The question is which of 8 crystals that contain silicon comes within 10.0 GPa of an elastic constant C11 of 337.1 GPa. Calculations with PET-OMAD-S in UPET 0.3.1 check one candidate at a time.

The mean nearest-neighbour distance of each candidate is known from earlier calculations and appears below.

\begin{tabular}{lrr}
\hline
candidate & structure & mean nearest-neighbour distance (Å) \\
\hline
Si2Ge3SnN8 & R-3m & 1.87 \\
CaAl2Si2 & P-3m1 & 2.60 \\
Co3PtSi4 & R3 & 2.34 \\
Co3NiSi4 & R3 & 2.30 \\
HfBeSi & P6\_3/mmc & 2.34 \\
Co3PdSi4 & R3 & 2.32 \\
SiSn2 & I4\_1/amd & 2.79 \\
Si2Sn & P3m1 & 2.47 \\
\hline
\end{tabular}

For crystals that contain silicon, earlier results link a larger mean nearest-neighbour distance to a lower elastic constant C11 in most cases. The search uses this to pick candidates. The candidate Si2Ge3SnN8 goes first and gives 497.8 GPa. Since the value is too high, we choose Co3NiSi4, whose mean nearest-neighbour distance is larger at 2.30 Å. Its result is 377.1 GPa. The linear estimate from the last two results is a mean nearest-neighbour distance of about 2.44 Å. The nearest remaining candidate is Si2Sn, at 2.47 Å, which gives 113.5 GPa. The result stays under the target. The next candidate, Co3PdSi4, has a smaller mean nearest-neighbour distance (2.32 Å) and gives 335.7 GPa. The result matches the target of 337.1 GPa within the tolerance. This is the crystal the search looks for.